Finding the biaxial strain in the (001) plane that gives In3As2N (Imm2) a chosen mean nearest-neighbour distance

This section asks what biaxial strain in the (001) plane brings the mean nearest-neighbour distance of In3As2N (Imm2) to 2.3163 Å. A tolerance of 0.0007 Å applies, and the calculations use PET-OMAD-S+D3(BJ) in UPET. No settings other than 0, +1, +2 and +3 % can be run.

The initial run is made at +2 % and gives 2.3206 Å. The value so far is too high. It is known that stretching a crystal usually moves its atoms apart. The next run therefore uses 0 %, which gives 2.3118 Å. The last two runs define a straight line that meets the target at roughly +1.0 %. The setting +1 % lies closest to this. It gives 2.3164 Å. This lies within the tolerance of the target, and the search ends.